Search of crystals of space group Imm2 for a given minimum direct gap

This search looks for a crystal among 11 crystals of space group Imm2 whose minimum direct gap comes to 0.35 eV, to within 0.08 eV. Each is calculated in turn with r2SCAN+rVV10 in VASP 6.6.1. Geometry came from a prior PBEsol relaxation. The table lists the known mean atomic mass of each candidate.

```
candidate   mean atomic mass (u)
In3SbP2                    88.03
YScGaN3                    40.93
YScInN3                    48.45
Mg2Zn3O5                   32.47
AlGaInP3                   50.74
Mg2Pb3SeS4                 87.74
Mg2Cd3O5                   46.58
GaIn2As3                   87.35
TaNbN2                     75.47
ScAlInN3                   38.13
Sc3AlN4                    27.23
```

Earlier results on crystals of space group Imm2 show a trend: where mean atomic mass is higher, minimum direct gap is mostly smaller. Candidates are chosen with this in mind.

The first crystal calculated is TaNbN2, with a minimum direct gap of 0.85 eV. The result is above target, so In3SbP2, with a higher mean atomic mass of 88.03 u, is next. It gives 0.37 eV. Target met. This crystal ends the search after two runs.